### Finding the pressure that gives B2PN (P-6m2) a desired lattice parameter a

To find out which pressure gives B2PN (P-6m2) a lattice parameter a of 2.898 Å, within 0.001 Å, we carry out a series of PBE+D3 calculations in VASP 6.6.1. Calculations are available only at the following settings: 0, 1.5, 3, 4.5 and 6 GPa.

We begin at 0 GPa and obtain 2.916 Å. The value so far is too high. Since pressure usually shortens the lattice parameters, the next setting to try is 3 GPa, which gives 2.903 Å. A straight line through the last two runs reaches the target at about 4.2 GPa. The nearest available setting is 4.5 GPa, which gives 2.898 Å. With that, the target is met within the tolerance, and the search ends.